# Screening crystals of space group R-3 for a target minimum direct gap

The task is to find, among 9 crystals of space group R-3, one whose minimum direct gap is 2.7 eV within 0.1 eV. Calculations use PW91 in VASP 6.6.1, one crystal at a time. Known mean nearest-neighbour distance of the candidates, from earlier calculations, is listed below.

| candidate | mean nearest-neighbour distance (Å) |
|---|---|
| SnPbB2O6 | 1.58 |
| CaSnB2O6 | 1.56 |
| ZnPtF6 | 1.98 |
| MgTiO3 | 1.91 |
| BaSnB2O6 | 1.59 |
| MgSnO3 | 2.06 |
| MgSnB2O6 | 1.53 |
| C | 1.50 |
| SrSnB2O6 | 1.57 |

Guide for crystals of space group R-3, from earlier results: a larger mean nearest-neighbour distance mostly comes with a smaller minimum direct gap. The search starts with MgTiO3, which gives 3.5 eV. Too high. Next comes MgSnO3, with a larger mean nearest-neighbour distance of 2.06 Å, giving 2.8 eV. This is the crystal the search was for, and no further candidate is checked.